Which of the crystals of two elements has the wanted elastic constant C44?

The task is to find, among 10 crystals of two elements, a crystal whose elastic constant C44 is 100 GPa to within 4 GPa. I run r2SCAN calculations in GPAW for one candidate after another.

From earlier calculations I already know the volume per atom of each candidate:

```
candidate     structure  volume per atom (Å³)
HgSe        zinc blende                 29.80
BiTe          rock salt                 33.74
SrB6              Pm-3m                 10.51
TaRu3        Cu3Au type                 14.58
SnSb          rock salt                 28.76
Au2Bi       cubic Laves                 21.78
BaSe          rock salt                 36.91
Al2Pt      antifluorite                 17.24
ZnIr          CsCl type                 13.58
NbS              I4_1md                 15.59
```

Among crystals of two elements, a larger volume per atom mostly goes with a lower elastic constant C44, as earlier results show. This tells me which candidate to try.

I begin the search with TaRu3 and obtain an elastic constant C44 of 181 GPa. That is too high, so I turn to a crystal with a larger volume per atom: SnSb, whose volume per atom is 28.76 Å³. It gives 21 GPa. The linear estimate from the last two results is a volume per atom of about 21.76 Å³. Among the remaining crystals, Au2Bi with 21.78 Å³ is nearest, and its result is 24 GPa. To bring the value up, I go to a crystal with a smaller volume per atom: NbS (15.59 Å³). It gives 101 GPa. This candidate is the one I wanted, found after four runs.